Here we search for the biaxial strain in the (001) plane that brings the volume per atom of BaSrHfTiO6 (F-43m) to 12.80 Å³, to within 0.02 Å³. Each trial is a calculation with PET-MAD-S 1.6 in UPET. Only -2.4, -1.6, -0.8 and 0 % are available as settings for the runs, and any answer must be chosen from among them.

At −0.8 %, the starting point of the search, the result is 13.11 Å³. With a value that is too high, we can use what physics tells us to pick the next setting. In this case stretching a crystal usually gives it more volume, which points toward −1.6 %, and that setting gives 12.96 Å³. From a linear estimate based on the latest two runs, the target should be reached at about −2.45 %. We choose −2.4 % as the nearest setting and obtain 12.81 Å³. That result is close enough to the target, 12.80 Å³, and the search ends after three runs.